Locating the biaxial strain in the (010) plane at which BaBrClO6 (Cc) attains a prescribed volume per atom

Calculations with MACE-MPA-0+D3(BJ) in MACE are used to determine the biaxial strain in the (010) plane at which BaBrClO6 (Cc) attains a volume per atom of 18.094 Å³, to within 0.010 Å³. It should be kept in mind that the available settings are restricted to 0, +0.8, +1.6 and +2.4 %, and no calculation can be performed between or beyond them.

Starting at 0 %, one obtains 17.885 Å³. It is known that stretching a crystal usually gives it more volume. With the current value too low, this fixes the side on which the search must continue, and the run with +0.8 % returned 17.953 Å³.

Drawing a straight line through the last two points, one expects the target near +2.46 %. The run at +2.4 %, the nearest setting to this, yields 18.092 Å³. This meets the target 18.094 Å³ within the tolerance, which concludes the search after three runs.